# Finding the strain along [111] under uniaxial stress at which BP (zinc blende) has the minimum direct gap we want

Which strain along [111] under uniaxial stress brings the minimum direct gap of BP (zinc blende) to 2.933 eV? We accept anything within 0.030 eV. To find out, we run PBE in GPAW. The atoms were not relaxed in these runs. That step had been done before, with PBEsol. The catch is that runs exist for -4.5, -3, -1.5 and 0 % and for nothing in between.

At -3 %, the first run gives 3.119 eV. The value is above the target. We do not yet know the direction, so the next run is at -4.5 %. That gives 2.934 eV. That does it. At -4.5 % we get 2.934 eV, which counts as 2.933 eV. We needed two runs.